Finding the biaxial strain in the (110) plane that gives Rb3Ca2Cl7 (I4/mmm) a chosen mean nearest-neighbour distance

The mean nearest-neighbour distance of Rb3Ca2Cl7 (I4/mmm) should come to 2.8470 Å, within 0.0030 Å. The question is which biaxial strain in the (110) plane achieves this. Runs with PET-MAD-S 1.6 in UPET 0.3.1 are used to find out. Only -2, -1, 0, +1 and +2 % can be used. Other settings are not available for runs.

The search starts at 0 %. The result is 2.8625 Å.
So far the result is too high. Since stretching a crystal usually moves its atoms apart, the search moves to -1 %. That run gives 2.8471 Å.
Result at -1 %: 2.8471 Å. It meets the target. The search needed two runs.